The search covers 10 crystals of space group P-3m1, and ends when a candidate with a maximum zone-centre phonon frequency without LO shift of 411 cm⁻¹, within 20 cm⁻¹, is found. Each LDA calculation is done in VASP.

The mean nearest-neighbour distance of each candidate, known from earlier calculations, is listed below.

| candidate | mean nearest-neighbour distance (Å) |
|---|---|
| AlIn2N3 | 2.18 |
| Ge2As2Te5 | 2.87 |
| La2SO2 | 2.50 |
| Ca2CdO3 | 2.33 |
| Y2O3 | 2.24 |
| LiAuSn2 | 2.70 |
| Mg5ZnO6 | 2.08 |
| Ce2ZrS6 | 2.68 |
| CuAuSn2 | 2.65 |
| Pd3Ir | 2.70 |

Candidates are picked using a trend seen in earlier results for crystals of space group P-3m1, where a larger mean nearest-neighbour distance mostly goes with a lower maximum zone-centre phonon frequency without LO shift.

1. The first calculation, for AlIn2N3, gives a maximum zone-centre phonon frequency without LO shift of 619 cm⁻¹.
2. Since this lies above the target, the next candidate is CuAuSn2, with a larger mean nearest-neighbour distance of 2.65 Å. It gives 218 cm⁻¹.
3. Drawing a straight line through the two latest results gives a mean nearest-neighbour distance of about 2.42 Å. La2SO2, with 2.50 Å, is the nearest of those remaining and gives 413 cm⁻¹.

With this result the crystal sought has been found, and the search ends.